I look for the share of S replaced by Se at which the effective hole mass of NaLiS2 (P3m1) comes to 1.43 mₑ, within 0.03 mₑ, using PBE in Quantum ESPRESSO. Runs were possible only at 0, 25, 50, 75 and 100 %, so the answer is limited to these settings.

I start at 50 %, which gives 1.35 mₑ. That is too low, and from one run I cannot tell which way to go, so I make a second run at 75 %. It gives 1.31 mₑ. A linear estimate from the last two runs puts the target near 0 %, so I run at 0 %, the closest available setting. It gives 1.56 mₑ. The target lies between the results at 0 % and 50 %, so I try 25 %, which lies between them. It gives 1.42 mₑ. That is close enough to the target of 1.43 mₑ, and the search ends here. By interpolation between the runs, the value would be exactly 1.43 mₑ at about 23.2 %.